**A target band gap among crystals of space group R3**

Which of 9 crystals of space group R3 has a band gap of 3.800 eV, within 0.200 eV? We calculate the band gap for one candidate at a time with rVV10 in VASP 6.6.1. These calculations start from structures relaxed with r2SCAN.

The following table gives the known mean atomic mass for each candidate.

```
candidate    mean atomic mass (u)
Li7TaO6                        23
Li7VO6                         14
Li7BiO6                        25
Cd2Ge2N3Cl3                    52
Li7NbO6                        17
Cd2Ge2Br3N3                    65
Li7SbO6                        19
Ni4Si3Ge                       49
Cd2Ge2I3N3                     79
```

Earlier results for crystals of space group R3 suggest a rule. Those with a higher mean atomic mass mostly show a smaller band gap, and this steers the choice. First we calculate Cd2Ge2I3N3: the band gap is 0.000 eV. The result falls short of the target. We pick a crystal with a lower mean atomic mass, Li7BiO6 at 25 u, and obtain 2.173 eV. The value is too low. Li7NbO6, with a lower mean atomic mass of 17 u, comes next and gives 3.816 eV. With this result the target of 3.800 eV is met, and the search among the crystals is complete.